**Strain along [001] under uniaxial stress as a control on the band gap of SiGe3O8 (C2/m)**

The aim is to find the strain along [001] under uniaxial stress at which SiGe3O8 (C2/m) attains a band gap of 2.162 eV, to within 0.006 eV. Calculations with rev-vdW-DF2 in VASP 6.6.1 provide the answer. Only the settings -2.4, -1.6, -0.8 and 0 % enter the calculations, so the answer must come from among them.

We begin at -2.4 % and obtain 2.219 eV.

With the first run at the edge of the range and its value too high, every remaining candidate lies on one side. The search turns to -1.6 % and obtains 2.166 eV.

The value now falls within the tolerance, which ends the search after two runs.